Here is our question. At which pressure does the lattice parameter c of Al2SbP (P-4m2) reach 5.71 Å, within 0.01 Å? We answer it with PBEsol calculations in VASP 6.6.1. Only the following settings can be chosen for a run: 0, 1, 2 and 4 GPa.

Let us start with 0 GPa. The result is 5.82 Å.

The current value is too high. Here the physics helps, since pressure usually shortens the lattice parameters. The next setting is therefore 1 GPa. It gives 5.80 Å.

The direction was correct, but the step was too small. So we try 2 GPa. The result is 5.77 Å.

A straight line through the two latest points crosses the target at roughly 4.0 GPa. So we go to 4 GPa, the nearest setting. This gives 5.72 Å.

This is within the tolerance. So the search stops here.